Determination of the strain along [110] under uniaxial stress that gave ZnTe (zinc blende) the wanted band gap

The task was to find the strain along [110] under uniaxial stress at which the band gap of ZnTe (zinc blende) reached 2.439 eV, within 0.009 eV. This was determined with PBE0 calculations in VASP 6.6.1. Structural relaxation had been done separately, with PBE. The calculations could be set up at -4.5, -3, -1.5 and 0 % and at no other settings.

The starting point was 0 %. The result was 2.612 eV. Since the first run was already at the limit of the range and gave too high a value, the remaining settings all lay in one direction. -3 % was selected next. Result: 2.515 eV. A straight line through the last two runs reached the target at about -5.4 %. The nearest available setting was -4.5 %, which gave 2.437 eV. This was within the tolerance, and the search ended after three runs.